Matching a wanted formation energy within crystals that contain barium

Using PBE in Quantum ESPRESSO 7.5, we calculate the formation energy of 11 crystals that contain barium one after the other until one of them comes within 0.100 eV/atom of −2.052 eV/atom. We start from the known mean atomic mass of each candidate, listed here.

```
candidate     structure  mean atomic mass (u)
Ba2VRuO6         P4/mmm                    52
BaSrCrBiO6        F-43m                    58
Ba4Zn2Bi2AsP         Cm                   120
Ba3CaTi4O12       Im-3m                    42
BaPbSO6           F-43m                    53
Ba3CdO4           Pm-3m                    74
Ba6TeCN2          P-6m2                    99
BaZr2PbO6        P4/mmm                    62
BaMnPbBi           Imm2                   152
BaSrTi2O6            Pm                    42
BaSrZr2O6          I4mm                    50
```

Earlier results for crystals that contain barium show that those with a higher mean atomic mass mostly also have a higher formation energy. We used this to guide the choice of candidates. First we calculate Ba6TeCN2 and obtain −0.230 eV/atom. The result is above the target. We therefore pick BaSrTi2O6, whose mean atomic mass is lower at 42 u, and obtain −3.121 eV/atom. A straight-line estimate through the latest two results gives a mean atomic mass of about 63 u. Of the candidates not yet calculated, BaZr2PbO6 lies nearest, at 62 u, and yields −2.865 eV/atom. The result is below the target. We therefore pick Ba3CdO4, whose mean atomic mass is higher at 74 u, and obtain −2.020 eV/atom. That matches the target of −2.052 eV/atom, and the search stops after four runs.